At which share of Sr replaced by Ca does the lattice parameter c of Sr (hcp) come to 6.7529 Å, within 0.0300 Å? We answer this with PBEsol calculations in the unnamed code. The workflow supports runs at 0, 25, 50, 87.5 and 100 % and at no other settings.

Our first run is at 87.5 % and gives 6.4357 Å. The value is too low. With a single run we cannot yet tell the direction, so the next run is at 50 %, which gives 6.6357 Å. Following a straight line through the last two runs, the target falls at about 28 %. So the next run is at 25 %, the nearest available setting, giving 6.7649 Å. The run at 25 % gives 6.7649 Å, which meets the target. The search took three runs.

All of the runs mentioned above are gathered in the following table, in the order they were made.

| share replaced (%) | c (Å) |
|---|---|
| 87.5 | 6.4357 |
| 50 | 6.6357 |
| 25 | 6.7649 |